The aim was to find the thickness of a film with (110) faces at which the band gap of Cs2SnCl6 (Fm-3m) reached 3.229 eV, within 0.010 eV. This was determined by calculations with r2SCAN in VASP. At no setting other than 3.7, 7.3, 11 and 14.6 Å was a run possible.

The first run, at 7.3 Å, gave 3.491 eV. With the result too high and no direction yet known, the next run was placed at 3.7 Å. It gave 3.684 eV. With the change in the wrong direction, the search went to the other side, to 14.6 Å. The result was 3.188 eV. Next came 11 Å, between 7.3 Å and 14.6 Å, whose results lay on either side of the target. It gave 3.224 eV. The result lay within the tolerance around the target of 3.229 eV, so no further run was made.